For Sc2SeO2 (I4/mmm), where does the minimum direct gap hit 3.024 eV, to within 0.007 eV, as we vary the pressure? We find out with mBJ in VASP. The starting point is a set of structures relaxed with PBEsol, a different method from the one behind these results. We're limited here, because the only settings available for a run are 0, 5, 10 and 15 GPa.

We start at 0 GPa, which gives 2.902 eV. An extreme setting was tried first, and its value is too low. The search therefore moves to the remaining side, starting with 5 GPa, which yields 2.983 eV. The step was in the right direction but too small. At 10 GPa, further on, we get 3.026 eV. This lands close enough to 3.024 eV, so we are done after three runs.